Matching a wanted lattice parameter c in TiO2 (P4_2/mnm) by changing the share of Ti replaced by Hf

The question is at which share of Ti replaced by Hf the lattice parameter c of TiO2 (P4_2/mnm) reaches 3.011 Å, within 0.010 Å. I answer it with PBEsol calculations in VASP. Keep in mind that the setup allows 0, 25, 50, 75 and 100 % and nothing else.

My first run is at 50 %. It gives 3.072 Å. Too high so far, and one point does not show which way to move. A second run at 100 % gives 3.198 Å. Drawing a straight line through the last two results, I expect the target near 26 %. I run the nearest available setting, 25 %, and get 3.012 Å. It falls within the tolerance, which ends the search after three runs.